Shear modulus across crystals that contain tantalum: locating a target value

Which of 10 crystals that contain tantalum reaches a shear modulus of 71 GPa, to within 4 GPa? Candidates are calculated in turn with PET-OMat-S in UPET.

Earlier calculations give the formation energy of each candidate, listed in the table below.

| candidate | structure | formation energy (eV/atom) |
|---|---|---|
| Ta3NbC4 | Cmmm | −0.6149 |
| Ta2Co3Ru3 | Pmmm | −0.1972 |
| TaNbNi6 | P4/mmm | −0.1731 |
| Ta6AlPt | P-4m2 | −0.3004 |
| TaVSi4 | P6_222 | −0.4502 |
| Sc2TaNbRu4Si4 | Pm | −0.7621 |
| Ta3VC4 | C2/m | −0.5753 |
| Ti4Ta2CrAlC4 | P-6m2 | −0.6279 |
| Ti2Ta2Al5Ni | P4mm | −0.3939 |
| Ta3NbN4 | C2/m | −1.0986 |

The choice is guided by earlier results for crystals that contain tantalum: in these, a higher formation energy mostly comes with a lower shear modulus.

For Ti4Ta2CrAlC4, the first candidate, the result is 114 GPa.

This is too high, so a crystal with a higher formation energy is next: Ti2Ta2Al5Ni, with −0.3939 eV/atom. It gives 71 GPa.

This crystal is the one sought, which ends the search after two runs.